## Tuning the minimum direct gap of Zn4SiGeSn2N8 (P1) by biaxial strain in the (001) plane

Runs with PBE in GPAW search for the biaxial strain in the (001) plane that brings the minimum direct gap of Zn4SiGeSn2N8 (P1) to 1.29 eV, within 0.01 eV. Runs are possible only at -3, -2, -1 and 0 %.

Starting at 0 % yields 1.14 eV. Already at an end of the range, the first run gave a value that is too low. That leaves settings on one side only. Next is −1 %, which gives 1.21 eV. A straight line through the last two runs reaches the target near −2.1 %. The nearest available setting is −2 %, which gives 1.26 eV. Drawing a straight line through the last two results puts the target at about −2.6 %. The run at −3 %, the nearest setting, gives 1.30 eV. Close enough to 1.29 eV. The search stops after four runs.

For reference, the runs in the order they were carried out:

```
strain (%)	minimum direct gap (eV)
0	1.14
-1	1.21
-2	1.26
-3	1.30
```